Target density in crystals that contain tin

Which of 15 crystals that contain tin has a density within 0.200 g/cm³ of 4.584 g/cm³? Candidates are calculated one by one with PET-MAD-S 1.6 in UPET 0.3.1.

The candidates and their known mean atomic mass are as follows.

```
candidate,mean atomic mass (u)
Al2Sn (Immm),57.6
CsSnBrCl2 (P4/mmm),80.5
Cu3AgHg2Sn2Te8 (C2),122.4
CaCu2Sn2 (C2/m),80.9
Si7Sn (R3),39.4
HgSn5Se6 (C2/m),105.7
Si2GeSn (P-6m2),61.9
BaSrSn6 (Fm-3m),117.2
CdHg2SnS4 (Pmmm),95.1
GeSn (Pmm2),95.7
HgSnPb2Te4 (P4/mmm),155.5
LiMgAgSn (F-43m),64.5
TiSnPb2O6 (P4mm),67.7
Si3Ge2Sn5 (R3m),82.3
Si5SnAs8 (Pm),61.3
```

Earlier results for crystals that contain tin show that those with a higher mean atomic mass mostly have a higher density. This guides the choice of the next candidate. The first calculation, for CaCu2Sn2, yields a density of 6.362 g/cm³. The value exceeds the target, so the search moves to a lower mean atomic mass. Si7Sn, at 39.4 u, gives 3.313 g/cm³. Joining the two most recent results by a straight line indicates a mean atomic mass of about 56.7 u. Among those left, Al2Sn (57.6 u) lies nearest and gives 4.842 g/cm³. No remaining candidate has a mean atomic mass between 39.4 u and 57.6 u, which is where the results and the search rule place the wanted crystal. The search therefore ends without a match after three runs. Of the crystals computed, Al2Sn came closest, with 4.842 g/cm³.